# Finding a crystal with a set formation energy among crystals that contain magnesium

Which of 12 crystals that contain magnesium had a formation energy of −2.07 eV/atom, within 0.08 eV/atom? We calculated one candidate after another with PBE in VASP.

For guidance, the mean atomic mass was already available for every candidate, as listed.

```
candidate	mean atomic mass (u)
Mg3CdCo2Te6 (Pm)	89.07
Tb4MgCo (F-43m)	119.83
Mg4Ti2SiGeO12 (R3)	24.28
Y2MgFe2 (P4/mbm)	62.76
Mg3Si2Ge2SnN8 (P1)	31.57
Mg3SO2 (P-3m1)	22.83
MgZn6O7 (Cm)	37.76
TmMg9Co2 (P6/mmm)	42.13
Dy4MgCo (F-43m)	122.21
Mg5ZnSe6 (R3)	55.06
MgCd4Se5 (R3m)	86.88
Mg6ZnSn (P4/mmm)	41.24
```

For crystals that contain magnesium, a higher mean atomic mass had mostly come with a higher formation energy in earlier results, so the search followed that trend. For the first candidate, MgZn6O7, the formation energy came out as −1.61 eV/atom. This was too high, so the next candidate had a lower mean atomic mass: Mg3SO2, at 22.83 u. It gave −2.09 eV/atom. The target of −2.07 eV/atom was met by Mg3SO2, which gave −2.09 eV/atom.